# Adjustment of pressure to reach a set lattice parameter c for Sr2CrN3 (P-1)

The aim was to find the pressure at which the lattice parameter c of Sr2CrN3 (P-1) reached 6.60 Å, within 0.01 Å. This was determined by calculations with r2SCAN in VASP. At no setting other than 0, 3, 6 and 12 GPa was a run possible.

A first calculation at 0 GPa yielded 6.66 Å. It was known that pressure usually shortens the lattice parameters. As the value was too high, 6 GPa was chosen next, and it gave 6.56 Å. The straight line through the two most recent results crossed the target near 3.6 GPa. At 3 GPa, the nearest available setting, the result was 6.60 Å. With this value inside the tolerance, the search was complete after three runs.